We set out to find which of 10 crystals that contain silicon has an effective electron mass of 0.230 mₑ, within 0.030 mₑ, calculating the effective electron mass with optB86b-vdW in VASP for one candidate at a time. The structures used here were relaxed beforehand with PBEsol.

The table below lists the band gap of the candidates, taken from calculations carried out earlier.

| candidate | band gap (eV) |
|---|---|
| Mg2SiSnN4 (Pc) | 2.288 |
| HfSi4GeN8 (Pm) | 2.909 |
| Li4SiGeO6 (Cm) | 4.279 |
| Ge2SiN4 (Cc) | 2.495 |
| Si3SnO8 (R3m) | 3.169 |
| HfSi2GeO8 (Pm) | 2.013 |
| Ba2SiGeF12 (C2/m) | 6.158 |
| SiGeSeS3 (P1) | 1.910 |
| Si7Ge3 (Imm2) | 0.423 |
| Mg4SiGeSn2N8 (P1) | 2.109 |

Within crystals that contain silicon, earlier results show the band gap and the effective electron mass rising together for the most part, with a larger band gap mostly meaning a larger effective electron mass, and this informed the order of the search.

1. The search opened with Ge2SiN4, which gave 0.298 mₑ.
2. With the value above the target, we moved to HfSi2GeO8, whose band gap of 2.013 eV is smaller, and found 0.602 mₑ.
3. The result for HfSi2GeO8 moved away from the target, contrary to the rule of thumb, so the band gap is evidently not all that counts. We continued the search from there. Since the value lay above the target, the next candidate was Si7Ge3, which has a smaller band gap of 0.423 eV, and its calculation returned 0.245 mₑ.

With this result the sought crystal had been found, and no further candidates were examined.